Which of 10 crystals that contain niobium has a formation energy of -0.61 eV/atom, within 0.10 eV/atom? The formation energy was calculated with LDA in the unnamed code, one candidate at a time.

For reference, here is the volume per atom of every candidate, taken from previous calculations.

```
candidate   structure  volume per atom (Å³)
TaNbO5         Pmc2_1                16.669
NbReS4          P-6m2                17.318
NbSbTe4          Cmmm                31.754
NbPt3      Cu3Au type                15.147
Rb2TaNbO6      P4/mmm                12.722
BaSrNb2O6       Fm-3m                12.937
TaNb3O10           Pm                16.666
NbSbS4           Cmmm                22.004
NbN         rock salt                10.330
NbSbSe4          Cmmm                25.594
```

For crystals that contain niobium, previous calculations suggest a simple rule: where the volume per atom is larger, the formation energy is mostly higher. The next candidate is picked accordingly.

First in line is NbReS4. Its formation energy is -0.87 eV/atom. Below the target, so the search turns to a larger volume per atom. For NbSbS4, with a volume per atom of 22.004 Å³, the result is -0.57 eV/atom. The search is finished: this is the crystal that was sought, found after two runs.